# Debye temperature of crystals that contain manganese: search for a target value

Among 10 crystals that contain manganese, one with a Debye temperature of 462 K, within 9 K, was sought. Each candidate was calculated in turn with r2SCAN in the unnamed plane-wave code.

The candidates, with their mean atomic mass as already known:

| candidate | structure | mean atomic mass (u) |
|---|---|---|
| Mn2FeC6N6 | P-31m | 21 |
| HfMnIrGe | F-43m | 125 |
| MnAl2Si | P6_3/mmc | 34 |
| Mn4Co3Pd | P4/mmm | 63 |
| SrMnSO6 | P312 | 30 |
| MnCoRhGe | F-43m | 72 |
| MnPtSb | half-Heusler | 124 |
| MnCo5Pt2 | I4/mmm | 92 |
| MnZnF6 | Fm-3m | 29 |
| TiMnIrGe | F-43m | 92 |

Earlier results for crystals that contain manganese showed that those with a higher mean atomic mass mostly had a lower Debye temperature. This guided the choice of candidates. The first candidate was Mn2FeC6N6, with a Debye temperature of 482 K. Too high, so the search moved to a higher mean atomic mass, choosing MnZnF6 at 29 u. It gave 461 K. This was the crystal that was sought, and the search stopped after two runs.